**A search among crystals that contain boron for a specified shear modulus**

This brief records a search among 14 crystals that contain boron for a shear modulus of 47 GPa (tolerance 4 GPa). Each candidate is calculated in turn with UPET 0.3.1 at the PET-OMat-S level.

The table below lists the volume per atom of each candidate, taken from previous calculations.

| candidate | structure | volume per atom (Å³) |
|---|---|---|
| Ti2SnB | P6_3/mmc | 16.163 |
| YPd4B | P6/mmm | 16.186 |
| GaInBAs3 | Imm2 | 21.878 |
| Sc3InB | Pm-3m | 20.642 |
| Sc3SnB | Pm-3m | 20.190 |
| Al2B3Sb5 | R3m | 22.742 |
| FeNi2B3 | C2/m | 7.964 |
| Al2Ga3In4BSb10 | C2 | 31.104 |
| MnFeB | P4/nbm | 8.885 |
| CoPdB2 | I-4m2 | 9.223 |
| Ni2BC | Cc | 8.348 |
| Al3GaB2N6 | P3m1 | 9.300 |
| CoRuB | Fmmm | 10.124 |
| GaB2PN2 | I-4m2 | 9.740 |

Earlier results for crystals that contain boron show that those with a larger volume per atom mostly have a lower shear modulus. This relation guides the choice of the next candidate.

1. Calculation begins with Al2B3Sb5, which gives 36 GPa.
2. Since the value falls short of the target, the next candidate has a smaller volume per atom. This is Sc3InB (20.642 Å³), which yields 47 GPa.

This is the crystal that was sought, and the search ends here.